Searching films that contain zinc for a wanted electron affinity

Task: among 12 films that contain zinc, find one with an electron affinity of 3.70 eV, within 0.04 eV. Each candidate is calculated separately with PBE in GPAW. Structures were not relaxed with the method used here but earlier, with PBEsol.

From earlier calculations, the band gap is already known for each candidate:

<table>
<tr><th>candidate</th><th>crystal structure</th><th>film</th><th>band gap (eV)</th></tr>
<tr><td>LiZnSnAs2(11-20)</td><td>–</td><td>8 Å, Zn at the surface</td><td>0.219</td></tr>
<tr><td>MgZnS2(11-20)</td><td>R3m</td><td>7.8 Å</td><td>2.901</td></tr>
<tr><td>Zn2NCl(010)</td><td>Pna2_1</td><td>10.9 Å</td><td>2.174</td></tr>
<tr><td>Mg2Zn2Se3O(11-20)</td><td>–</td><td>8 Å, O at the surface</td><td>2.257</td></tr>
<tr><td>Zn3W3Se4O8(001)</td><td>–</td><td>7 Å, Se at the surface</td><td>0.339</td></tr>
<tr><td>ZnCdSe2(11-20)</td><td>R3m</td><td>4.1 Å</td><td>2.121</td></tr>
<tr><td>Zn5SeS4(010)</td><td>Cm</td><td>7.7 Å</td><td>2.451</td></tr>
<tr><td>ZnHgS2(11-20)</td><td>P3m1</td><td>5.9 Å</td><td>1.883</td></tr>
<tr><td>Zn2TeSe(10-10)</td><td>–</td><td>7 Å, Se at the surface</td><td>1.967</td></tr>
<tr><td>MgZn3O4(11-20)</td><td>P3m1</td><td>4.9 Å</td><td>1.909</td></tr>
<tr><td>Zn2Cd2S3O(11-20)</td><td>–</td><td>8 Å, O at the surface</td><td>1.834</td></tr>
<tr><td>ZnGaPS(11-20)</td><td>R3m</td><td>7.6 Å</td><td>2.031</td></tr>
</table>

In earlier results for films that contain zinc, crystals with a larger band gap mostly show a smaller electron affinity. That is the rule used here to select candidates.

First, Zn3W3Se4O8(001) is calculated, giving 4.40 eV. The result is too high, so the search moves to a larger band gap. For Zn2TeSe(10-10), with 1.967 eV, the value is 3.76 eV. A straight line through the last two results puts the target at a band gap of about 2.120 eV. Among the candidates left, ZnCdSe2(11-20) comes nearest (2.121 eV), and it gives 3.62 eV. That is too low, so the next candidate should have a smaller band gap: ZnGaPS(11-20), with 2.031 eV. It gives 3.70 eV. Here the search ends, since this is the crystal we wanted.